**In search of the right biaxial strain in the (100) plane: the volume per atom of Ba2HfTiO6 (Amm2)**

My question here is simple: what biaxial strain in the (100) plane brings the volume per atom of Ba2HfTiO6 (Amm2) to 14.086 Å³, give or take 0.010 Å³? To find out, I ran MACE-MPA-0 calculations in MACE. Only the following settings could be computed: -1.5, -1, -0.5 and 0 %.

The first calculation, at -1.5 %, comes out at 13.988 Å³.

So far the value was too low. It is well established that stretching a crystal usually gives it more volume, so the next setting to try was -1 %, and it gave 14.082 Å³. That result lies within the tolerance, so two runs were all it took.